We search among 8 crystals that contain selenium for one with a bulk modulus of 56.4 GPa within 1.0 GPa, computing one candidate after the other with MACE-MPA-0+D3(BJ) in MACE.

We start from the volume per atom of the candidates, which earlier calculations provide and the following table shows.

| candidate | structure | volume per atom (Å³) |
|---|---|---|
| In8Se5S3 | Cm | 29.2 |
| WSeS | P6_3mc | 19.5 |
| Zn2CdHgSe4 | Pm | 25.9 |
| Hf4TeSe6S | P3m1 | 24.7 |
| Mo4Te2SeS5 | Cm | 20.0 |
| Mg3SeO6 | R-3 | 10.4 |
| Zn3Cd3Se5S | P3m1 | 25.2 |
| W3MoTeSe3S4 | Pm | 19.7 |

We let earlier results guide the choice: for crystals that contain selenium, the bulk modulus is mostly lower where the volume per atom is larger.

The first candidate is Mg3SeO6, and its bulk modulus comes out as 140.6 GPa.

That is too high, so we take a crystal with a larger volume per atom: Hf4TeSe6S, with 24.7 Å³. It gives 26.9 GPa.

A straight line through the last two results places the target at a volume per atom of about 21.0 Å³. Among the remaining candidates, Mo4Te2SeS5 comes nearest, with 20.0 Å³, and gives 55.7 GPa.

The result satisfies the target 56.4 GPa, so the search ends here. It takes three runs.